The task is to find the biaxial strain in the (0001) plane that gives GaInP2 (P3m1) a mean nearest-neighbour distance of 2.4416 Å, to within 0.0010 Å. The mean nearest-neighbour distance is calculated with GFN1-xTB in tblite 0.8.0. Runs are possible at -1.6, -0.8, 0, +0.8 and +1.6 % and at no other setting.

Starting at 0 %, we obtain 2.4554 Å.

At this stage the value is too high. Because stretching a crystal usually moves its atoms apart, the search moves to -0.8 %. The result is 2.4487 Å.

A linear estimate from the last two runs puts the target near -1.65 %. We run at -1.6 %, the closest available setting, and obtain 2.4421 Å.

This lies within the tolerance. The search ends here.